## Screening sheets that contain nitrogen for band gap

This section identifies which of 12 sheets that contain nitrogen has a band gap of 2.797 eV, within 0.090 eV. The band gap is calculated for one candidate at a time with PBE in VASP 6.6.1. Each candidate's mean nearest-neighbour distance has been determined in earlier calculations. The values are as follows.

```
candidate  mean nearest-neighbour distance (Å)
HfIN                                      2.45
GaAl3N4                                   1.81
Ge2IN                                     2.19
Zn2IN                                     2.16
GaN                                       1.85
Ga2NCl                                    2.00
Zn2NCl                                    2.07
AsN                                       1.90
HfPbPN                                    2.41
In2NCl                                    2.21
WIN                                       2.33
SbAs3N4                                   1.93
```

Earlier calculations on sheets that contain nitrogen indicate that mean nearest-neighbour distance and band gap mostly move in opposite directions: a larger mean nearest-neighbour distance usually accompanies a smaller band gap. The candidates are chosen accordingly. The search begins with WIN, whose band gap comes out as 0.000 eV. This is too low, so a crystal with a smaller mean nearest-neighbour distance is taken next: GaAl3N4, whose mean nearest-neighbour distance is 1.81 Å. It gives 2.779 eV. With its result inside the tolerance, this crystal is the one sought, and no further candidates are examined.